Among 8 crystals of space group P1 that contain nitrogen, we look for one with an effective electron mass of 0.320 mₑ ± 0.002 mₑ. Candidates are calculated one by one with LDA in SIESTA.

The table lists the band gap of each candidate, taken from earlier calculations.

```
candidate	band gap (eV)
ScAl6GaN8	4.0
Y2AlGa2InN6	2.4
Ga6As3PN2	1.0
Mg4Si2GeSnN8	3.0
YSc2GaN4	0.5
Si2Ge3SnN8	2.2
Mg4SiGe2SnN8	2.7
YSc2InN4	0.6
```

In earlier results on crystals of space group P1 that contain nitrogen, the effective electron mass was mostly larger for those with a larger band gap. This trend guides the choice.

The first calculation, for Mg4Si2GeSnN8, gives an effective electron mass of 0.310 mₑ. This is too low, so the next candidate has a larger band gap: ScAl6GaN8, at 4.0 eV. It gives 0.320 mₑ. With this result, the crystal fits the target of 0.320 mₑ, and no further candidates are needed. The search took two runs.